**Screening crystals of space group Cmcm for a target mean nearest-neighbour distance**

Among 14 crystals of space group Cmcm, one with a mean nearest-neighbour distance of 2.0768 Å (tolerance 0.0400 Å) is sought. The mean nearest-neighbour distance is calculated candidate by candidate using PBEsol in VASP 6.6.1. The table below gives the known mean atomic mass of every candidate.

```
candidate  mean atomic mass (u)
AlPtRu                    107.7
CrNO4                      21.7
AlW                       105.4
SnPb2Se3                  128.3
ZrPt                      143.2
CaSi                       34.1
TaSbO5                     54.7
ScBiSO2                    63.6
TiTa2                     136.6
Lu3NbO7                    66.3
KAuSe                     105.0
CaSn                       79.4
WC                         97.9
NaMgF3                     20.9
```

For crystals of space group Cmcm, previous results suggest that the mean nearest-neighbour distance is mostly larger when the mean atomic mass is higher, and the candidates are chosen with this in mind.

1. The first candidate is AlPtRu, with a mean nearest-neighbour distance of 2.6285 Å.
2. As the result is too high, the search moves to a lower mean atomic mass, choosing TaSbO5 (54.7 u). This gives 1.8962 Å.
3. Drawing a straight line through the two latest results gives a mean atomic mass of about 67.8 u. Lu3NbO7, with 66.3 u, is the nearest of those remaining and gives 2.0593 Å.

This is the crystal that matches 2.0768 Å, so the search finishes here.